We search 10 crystals of space group P3m1 that contain nitrogen for a lattice parameter a of 3.05 Å, allowing 0.02 Å. The lattice parameter a of each candidate is computed separately with AM05 in VASP 6.6.1.

We start from the mean atomic mass of each candidate, already available and shown below.

```
candidate,mean atomic mass (u)
ScAlBN3,20.8
B2PN,16.7
GaBPN,31.4
Ga2PN,46.1
Al2PN,24.7
AlWN2,59.7
ScAl4BN6,20.6
ScAlN2,25.0
In2PN,68.7
Sc2AlN3,26.5
```

Candidates are chosen using a trend seen in earlier results for crystals of space group P3m1 that contain nitrogen. Those with a higher mean atomic mass mostly show a larger lattice parameter a.

The first candidate is In2PN, and its lattice parameter a comes out as 3.83 Å.

To bring the value down, the next candidate has a lower mean atomic mass. This is ScAlBN3 at 20.8 u, giving 3.04 Å.

That meets the target of 3.05 Å within the tolerance. The search ends here, after two runs.